Which of 16 crystals of three elements has a maximum zone-centre phonon frequency without LO shift of 151.4 cm⁻¹, within 20.0 cm⁻¹? The maximum zone-centre phonon frequency without LO shift is calculated with optB88-vdW in SIESTA 5.4.2, one candidate at a time.

We begin from earlier calculations, which give the following mean nearest-neighbour distance for the candidates.

| candidate | mean nearest-neighbour distance (Å) |
|---|---|
| Y4Bi3Sb (Pm-3m) | 3.1396 |
| WMoSe4 (P-6m2) | 2.5726 |
| TaSbBr8 (P2/m) | 2.5812 |
| WSeO (P-6m2) | 2.3360 |
| HfPbO3 (P4mm) | 2.1709 |
| ZrHfN2 (P4/mmm) | 2.2887 |
| In2SbP (P3m1) | 2.6782 |
| PdPtS2 (R3m) | 2.3543 |
| Li2Au3H6 (C2/m) | 1.7613 |
| Li2GaPd (F-43m) | 2.6518 |
| Sr2NF (R-3m) | 2.6207 |
| Cd2AsBr (R3m) | 2.6499 |
| CaZnO2 (I4_1/amd) | 2.1158 |
| HfTiO4 (P-4m2) | 1.9920 |
| TiNbAl6 (Cmmm) | 2.7255 |
| SrPbF4 (R-3m) | 2.5134 |

The choice is guided by earlier results for crystals of three elements, in which a larger mean nearest-neighbour distance mostly comes with a lower maximum zone-centre phonon frequency without LO shift.

1. First, HfPbO3 is calculated. The result is 559.3 cm⁻¹.
2. Since the value is too high, we choose WMoSe4, whose mean nearest-neighbour distance is larger, at 2.5726 Å. Its result is 333.8 cm⁻¹.
3. The result is above the target. We therefore turn to a crystal with a larger mean nearest-neighbour distance, namely In2SbP (2.6782 Å), and obtain 280.3 cm⁻¹.
4. To bring the value down, we pick a crystal whose mean nearest-neighbour distance is larger: TiNbAl6, at 2.7255 Å. The result is 370.2 cm⁻¹.
5. With TiNbAl6, the value moved away from the target instead of towards it. This shows that the mean nearest-neighbour distance does not settle the matter alone, and the search continues. To bring the value down, we pick a crystal whose mean nearest-neighbour distance is larger: Y4Bi3Sb, at 3.1396 Å. The result is 152.7 cm⁻¹.

This is the crystal we were looking for, so the search ends here.